### Pressure required for a target minimum direct gap in GaBN2 (R3m)

The task is to find the pressure at which the minimum direct gap of GaBN2 (R3m) reaches 3.72 eV, within 0.02 eV. This is determined by calculations with LDA (VWN) in FLEUR MaX-R8.1. The calculations were performed on structures previously relaxed with r2SCAN. Only the settings 0, 5, 10 and 20 GPa can be run.

A first calculation at 0 GPa yields 3.40 eV. Run 1 was made at an extreme setting. Its result falls short of the target, which leaves the settings on one side as the only candidates. 10 GPa follows and yields 3.58 eV. A straight line through the last two runs reaches the target at about 17.8 GPa. The nearest available setting is 20 GPa, which gives 3.71 eV. The deviation from the target is within the tolerance, which ends the search.